# The volume per atom of YAl3 (P6_3/mmc) as a function of biaxial strain in the (0001) plane

The question for YAl3 (P6_3/mmc) is at which biaxial strain in the (0001) plane its volume per atom reaches 18.02 Å³, within 0.04 Å³. We answer it with LDA calculations in SIESTA 5.4.2. Runs exist for -3.6, -2.4, -1.2 and 0 % and for no other settings, so the question has to be answered on this grid.

At 0 %, the starting point, the result is 18.63 Å³.
Our current result is too high. We know from physics that stretching a crystal usually gives it more volume. This points to -2.4 % as the next setting, and the calculation gives 18.05 Å³.
This is within the tolerance of the target, so the search ends here.